This section determines the biaxial strain in the (001) plane at which NbP (I4_1md) attains a strain normal to the plane of 0.6 %, with a tolerance of 0.1 %. All runs use PBEsol in VASP 6.6.1. The available runs are limited to -1, -0.5, +0.5 and +1 %.

The first run, at +1 %, gives -1.0 %.
The current value is too low. Since a crystal that is stretched in a plane usually gets thinner across it, the setting should move accordingly. The next run uses -0.5 %. Its value is 0.6 %.
This value is close enough to the target of 0.6 %. No further run is needed.